This search looks for the pressure at which La3YAl4O12 (Im-3m) has a mean nearest-neighbour distance of 2.012 Å, within 0.002 Å. Each run uses PET-OMat-S in UPET 0.3.1. Runs are available only at 0, 3, 6 and 12 GPa.

The search starts at 3 GPa. The result is 2.039 Å. So far the result is too high. Because pressure usually brings the atoms closer together, the search moved to 6 GPa. That run gave 2.029 Å. A straight line through the last two runs reaches the target at about 11.1 GPa. The nearest available setting is 12 GPa. It gives 2.012 Å. This value lies close enough to the target of 2.012 Å. The search is complete.

Below is a table of all runs from this description, listed in order of execution.

```
pressure (GPa)  mean nearest-neighbour distance (Å)
3                                             2.039
6                                             2.029
12                                            2.012
```